### Finding the share of Si replaced by Sn at which SiSeS (single layer) reaches a target in-plane Young's modulus

We look for the share of Si replaced by Sn that brings the in-plane Young's modulus of SiSeS (single layer) to 61 N/m (tolerance 2 N/m), using PBE in the unnamed plane-wave code. Runs are possible only at 0, 25, 50, 75 and 100 %.

A run at 75 % opens the search with 65 N/m.
The value is too high. To learn which way it moves, we run at 100 % as well and obtain 60 N/m.
With this result inside the tolerance, the search ends. It takes two runs in all.
Between the runs, an interpolation puts exactly 61 N/m at about 95.0 %.